We determine the thickness of a film with (001) faces at which VC (rock salt) attains a work function of 4.231 eV to within 0.005 eV, using PBEsol in SIESTA 5.4.2. The accessible settings are restricted to 4.1, 8.2, 12.3 and 16.5 Å.

A first calculation at 4.1 Å returns 3.938 eV. The first run used a setting at one end of the available range and gave a value below the target, so only settings on one side remain. The next run, at 8.2 Å, gives 4.176 eV. The last step went in the right direction but not far enough, so 12.3 Å is next. It gives 4.220 eV. The change was in the right direction but too small. Moving further, to 16.5 Å, yields 4.232 eV. This value falls inside the tolerance, which concludes the search.